At which biaxial strain in the (001) plane does the strain normal to the plane of AlGa5As6 (Cm) come to -1.0 %, within 0.1 %? Calculations with GFN1-xTB in tblite are used to answer this. The available settings were limited to -1.5, -0.75, +0.75 and +1.5 %.

With the setting at +0.75 %, the first result is -0.5 %. The value so far is too high. Since a crystal that is stretched in a plane usually gets thinner across it, the next setting is +1.5 %, which gives -1.0 %. The run at +1.5 % gives -1.0 %, which meets the target of -1.0 %, after two runs in all.